To find the biaxial strain in the (0001) plane at which the density of Ga3InO6 (R3) comes to 6.757 g/cm³ (within 0.009 g/cm³), I did a series of PET-OMAD-S calculations with UPET 0.3.1. For the setting itself, the options are limited to -2.4, -1.6, -0.8 and 0 %.

I started at 0 %, which gave 6.691 g/cm³.

With the current value too low, and given that stretching a crystal usually lowers its density, the sensible next step was −1.6 %. It produced 6.816 g/cm³.

A linear estimate from the last two runs gives about −0.84 %. Running at −0.8 %, the nearest setting available, gave 6.757 g/cm³.

Since that falls inside the tolerance, no further runs were needed. In total it took three runs.